# Finding a crystal with a chosen change in volume per atom among gallium-doped crystals

The question is which of 14 gallium-doped crystals has a change in volume per atom of 1.56 %, within 0.20 %. The change in volume per atom is calculated with r2SCAN in VASP, one candidate at a time.

Here are the distances to the site's neighbours of the candidates, taken from calculations done before:

```
candidate,crystal structure,defect,mean distance to neighbours (Å)
Si4GeSnC4,I-4,"Ga-doped, cell of 40 atoms",2.29
RuSi,CsCl type,"Ga-doped, cell of 32 atoms",2.57
ScAlO3,R32,"Ga-doped, cell of 40 atoms",2.02
Mg3Sb2,P-3m1,"Ga-doped, cell of 45 atoms",2.95
Mg2InAgTe4,I-42m,"Ga-doped, cell of 32 atoms",2.65
Zn3CdHg2S6,P3m1,"Ga-doped, cell of 36 atoms",2.36
WSiGe,C2/m,"Ga-doped, cell of 36 atoms",2.69
Si3Sn,P3m1,"Ga-doped, cell of 36 atoms",2.40
Cs2ReCl6,Fm-3m,"Ga-doped, cell of 36 atoms",2.39
Si2SnN4,Pm,"Ga-doped, cell of 28 atoms",1.88
ReB2,P6_3/mmc,"Ga-doped, cell of 24 atoms",2.02
VB2,P6/mmm,"Ga-doped, cell of 24 atoms",1.93
Mg6ZnO7,C2/m,"Ga-doped, cell of 42 atoms",2.13
CaMg3H8,Immm,"Ga-doped, cell of 24 atoms",1.88
```

Among gallium-doped crystals, a larger distance to the site's neighbours has mostly gone together with a smaller change in volume per atom in earlier results, and we can use that to pick candidates.

1. I started with Ga-doped RuSi, which gives 0.35 %.
2. Too low. A smaller distance to the site's neighbours should help, so Ga-doped Zn3CdHg2S6 is next, with a distance to the site's neighbours of 2.36 Å, and it gives 1.45 %.

So this crystal is the one, found after two runs.